Which of these 10 films that contain antimony has an electron affinity of 3.6 eV, within 0.1 eV? Each candidate is calculated in turn, with PBEsol in GPAW 26.7.0. The crystal structures were relaxed beforehand with a different method, LDA.

The table lists the band gap of each candidate. The values come from earlier calculations.

```
candidate,crystal structure,film,band gap (eV)
GaInSbAs(11-20),P3m1,8.5 Å,1.015
Ge2Sb2Se5(010),Cm,11.2 Å,0.470
InSb(110),–,"11 Å, Sb at the surface",0.543
GaInSb2(100),Pmn2_1,8.8 Å,0.975
Li3Zn2SbO6(010),C2/m,13.4 Å,2.498
Na2YSbF8(11-20),–,"8 Å, Sb at the surface",4.737
BiSb(11-20),R3m,6.6 Å,0.224
Al3GaSbAs3(010),Cm,10.2 Å,0.570
Si15Sb2N18(0001),–,"7 Å, Sb at the surface",1.513
GaSb(110),zinc blende,17.1 Å,0.476
```

Among films that contain antimony, earlier results link the two properties. When the band gap is larger, the electron affinity is mostly smaller. The choice follows this. The search begins with Al3GaSbAs3(010), whose electron affinity is 4.5 eV. Since the result is too high, the next candidate has a larger band gap. This is Si15Sb2N18(0001), with 1.513 eV. Its result: 3.6 eV. That is close enough to 3.6 eV. This crystal is the answer.